**Finding the biaxial strain in the (0001) plane at which CdGeO3 (R-3c) reaches a chosen mean nearest-neighbour distance**

This part asks at which biaxial strain in the (0001) plane the mean nearest-neighbour distance of CdGeO3 (R-3c) comes to 1.9979 Å, with a tolerance of 0.0020 Å. To answer this, calculations were run with r2SCAN in VASP. Calculations can only be carried out at the following settings: -2, -1, 0, +1 and +2 %.

The first run, at +1 %, gives 1.9863 Å. Because stretching a crystal usually moves its atoms apart, and the value at this point is too low, it makes sense to move to +2 %. This run gave 1.9981 Å. Since this lies within the tolerance, no further runs are needed.